Finding the biaxial strain in the (0001) plane that gives Si2GeC (P3m1) a chosen volume per atom

Here we look for the biaxial strain in the (0001) plane at which the volume per atom of Si2GeC (P3m1) equals 15.058 Å³, within 0.020 Å³, based on PBEsol calculations in GPAW. Runs are available only at the following settings: -1, -0.5, 0, +0.5 and +1 %.

The first calculation is done at 0 % and comes out at 14.864 Å³. Going to +1 % is the natural next step, because the value is too low and stretching a crystal usually gives it more volume. The run at +1 % gives 15.065 Å³. This meets the target: +1 %, with 15.065 Å³. To hit 15.058 Å³ exactly, interpolation between the runs gives a setting of about +0.965 %.